## Exercise: setting the mean nearest-neighbour distance of Fe7Ge4 (P-6m2) by changing the biaxial strain in the (11-20) plane

We want to know at which biaxial strain in the (11-20) plane the mean nearest-neighbour distance of Fe7Ge4 (P-6m2) comes to 2.3769 Å, allowing 0.0020 Å either way. PBE calculations in the unnamed plane-wave code will tell us. The settings you can choose from are -1, -0.5, 0, +0.5 and +1 %, and nothing in between can be run.

Our first run is at -0.5 %. The result is 2.3827 Å.

The current value is too high. We know that stretching a crystal usually moves its atoms apart. That points to -1 % as the next setting, and it gives 2.3736 Å.

No setting reaches the target. The neighbouring settings -1 % and -0.5 % give results on either side of 2.3769 Å, but neither is within the tolerance. The closest is -1 %, with 2.3736 Å. A straight line between the two results reaches 2.3769 Å at about -0.82 %.